Which of 10 crystals that contain iron has a net spin moment per atom of 1.807 μB, within 0.060 μB, was determined by calculating the net spin moment per atom of the candidates one by one with r2SCAN+rVV10 in the unnamed plane-wave code. The structures used here were obtained from a preceding relaxation with PBEsol. Below, the density of states near the Fermi level known from earlier calculations is tabulated for each of the candidates.

```
candidate,DOS within 0.2 eV of the Fermi level (states/eV per atom)
BiFeO3 (R3c),0.303
MnFe4Pt5 (P2/m),0.578
MnFe4Co5 (P2/m),0.861
BiFeO3 (R3m),0.354
GaFe3 (Cu3Au type),0.348
BiFeO3 (cubic perovskite),0.390
BaHfFe2O6 (P4/mmm),0.471
GdFe5 (P6/mmm),0.833
FeNi (P4/mmm),0.552
CaFeSO (P6_3mc),0.437
```

The choice of the next candidate was based on earlier results for crystals that contain iron, according to which a higher density of states near the Fermi level is mostly accompanied by a larger net spin moment per atom.

The search was started with MnFe4Co5, giving 2.197 μB. This result is too high, so a crystal with a lower density of states near the Fermi level was chosen next: GdFe5, whose density of states near the Fermi level is 0.833 states/eV per atom. It gave 3.083 μB. The value for GdFe5 runs against the assumed trend and lies further from the target, which shows that more than the density of states near the Fermi level is involved. Further candidates were considered. Since the value exceeded the target, BaHfFe2O6, with a lower density of states near the Fermi level of 0.471 states/eV per atom, was calculated next, yielding 0.658 μB. A straight line through the last two results put the target at a density of states near the Fermi level of about 0.643 states/eV per atom. Of the candidates left, MnFe4Pt5 came nearest, at 0.578 states/eV per atom, and gave 1.830 μB. Agreement within the tolerance was thereby obtained, and the search among the crystals was ended after four runs.